# Search over share of S replaced by Te for a target formation energy in WMo3Se3S5 (Pm)

For WMo3Se3S5 (Pm), we searched for the share of S replaced by Te at which the formation energy equals -0.81 eV/atom to within 0.03 eV/atom, using rev-vdW-DF2 as implemented in CP2K. Only the settings 0, 20, 60, 80 and 100 % are accessible in these calculations.

At 60 %, the first calculation yields -0.52 eV/atom. The value is above the target. Since one run alone cannot tell us which way to go, we tried 20 % next and obtained -0.79 eV/atom. The value at 20 %, -0.79 eV/atom, is within the tolerance of the target, so the search stops here after two runs.